Using GPAW 26.7.0 and LDA, a series of runs was performed on Be3CS (P3m1) to locate the biaxial strain in the (0001) plane at which its band gap equals 1.432 eV within 0.020 eV. The geometries were taken from an earlier relaxation performed with PBE+D3(BJ). Results can be obtained at -3.6, -2.4, -1.2 and 0 %, but not at intermediate or further settings.

The value obtained at 0 %, the starting point, is 1.578 eV. The value from the first run, taken at an end of the range, was too high. Since the search cannot go further in that direction, it proceeds to -1.2 %, where the value is 1.497 eV. A linear estimate from the last two results places the target near -2.2 %, so the next run is made at -2.4 %, yielding 1.382 eV. Neither -2.4 % nor -1.2 %, the two neighbouring settings whose results enclose 1.432 eV, comes within the tolerance. The nearer result belongs to -2.4 % and amounts to 1.382 eV. A linear estimate between the two points gives about -1.9 % for the target.